It is to be found which of 13 crystals that contain selenium reaches a density of 6.6 g/cm³ to within 0.2 g/cm³. For this, PBE+D3(BJ) calculations in VASP are run on one candidate at a time.

Each candidate is listed below with its mean atomic mass, which was known beforehand.

| candidate | structure | mean atomic mass (u) |
|---|---|---|
| KTlSeO | Pmm2 | 84.61 |
| Zr2Hf2Se5S3 | P3m1 | 85.87 |
| ZrTaSe4 | P2/m | 98.01 |
| Zr4Se7S | Pm | 79.15 |
| TaW3Te2Se6 | Pmm2 | 121.79 |
| AgSe3 | P4/mmm | 86.20 |
| TaReW2Se8 | Pmm2 | 113.88 |
| W2SeS3 | P3m1 | 90.47 |
| ZrHf2Se6 | C2/m | 102.45 |
| HfPtTeSe3 | P3m1 | 123.01 |
| TaBiSe2S2 | Cm | 102.00 |
| Sb3AsTe4Se2 | Pm | 110.85 |
| W2Sn2SeS7 | P3m1 | 75.71 |

In choosing candidates, use is made of earlier results for crystals that contain selenium, in which a higher density was mostly found where the mean atomic mass was higher.

A first calculation was made for KTlSeO, giving 5.1 g/cm³.

To bring the result up, a candidate with a higher mean atomic mass is needed. The next calculation is for TaBiSe2S2, with a mean atomic mass of 102.00 u, and gives 7.1 g/cm³.

According to a straight line through the last two results, a mean atomic mass of about 97.65 u is needed. The nearest remaining candidate, ZrTaSe4 (98.01 u), gave 7.3 g/cm³.

The result for ZrTaSe4 moved away from the target, against the rule of thumb, so the mean atomic mass is evidently not all that counts. The search was continued. Since the result was too high, W2SeS3 was chosen next for its lower mean atomic mass of 90.47 u. A value of 8.4 g/cm³ was obtained.

Contrary to the rule of thumb, W2SeS3 gave a value further from the target, which shows that the mean atomic mass does not decide the matter alone. The search was then continued. Since the result was too high, Zr2Hf2Se5S3 was chosen next for its lower mean atomic mass of 85.87 u. A value of 6.1 g/cm³ was obtained.

From a straight line through the last two points, the target is expected at a mean atomic mass of about 86.87 u. The run was made for AgSe3, whose mean atomic mass of 86.20 u is closest, giving 6.7 g/cm³.

The target of 6.6 g/cm³ is met by this crystal, so the search is ended here.